## Search over pressure for a target lattice parameter c of ScInO3 (C2/m)

This search looked for the pressure that brought the lattice parameter c of ScInO3 (C2/m) to 6.7527 Å, within 0.0080 Å, using SevenNet-0 calculations in SevenNet. The calculations could be set up only at the following settings: 0, 2.5, 5 and 10 GPa.

The search began at 5 GPa, which gave 6.8152 Å. The last value was too high. The next setting, 10 GPa, was taken from the side indicated by the fact that pressure usually shortens the lattice parameters, and the run gave 6.7477 Å. That value was close enough to 6.7527 Å, and the search stopped there, having taken two runs. By interpolation between the runs, the value would be exactly 6.7527 Å at about 9.63 GPa.